At which biaxial strain in the (0001) plane does the density of BN (P6_3/mmc) reach 2.417 g/cm³, within 0.007 g/cm³? Calculations with rev-vdW-DF2 in VASP answer the question. Calculations are available only at -3, -2, -1 and 0 %.

The calculation at 0 %, the first in the series, gives 2.323 g/cm³. The value found up to this point is too low. Stretching a crystal usually lowers its density, so the search moves to -1 %, where the result is 2.368 g/cm³. A straight line through the last two runs reaches the target at about -2.1 %. The nearest available setting is -2 %, which gives 2.416 g/cm³. The result is within the tolerance, and with that the search is complete after three runs.

Each of the runs described so far appears in the table below, in the order in which it was carried out.

| strain (%) | density (g/cm³) |
|---|---|
| 0 | 2.323 |
| -1 | 2.368 |
| -2 | 2.416 |